## Band gap of AlN (wurtzite) as a function of strain along [11-20] under uniaxial stress

Target: a band gap of 3.888 eV ± 0.010 eV for AlN (wurtzite). Parameter varied: strain along [11-20] under uniaxial stress. Method: PBE, GPAW. No setting other than -1.5, -0.75, 0, +0.75 and +1.5 % can be used in the runs.

First setting: −0.75 %. Result: 4.046 eV. With the result above the target and only one point available, a probe at 0 % follows and yields 3.993 eV. On a linear estimate the target lies at about +1.49 %. Of the settings available, +1.5 % is nearest. It gives 3.885 eV. This is within the tolerance, and the search ends.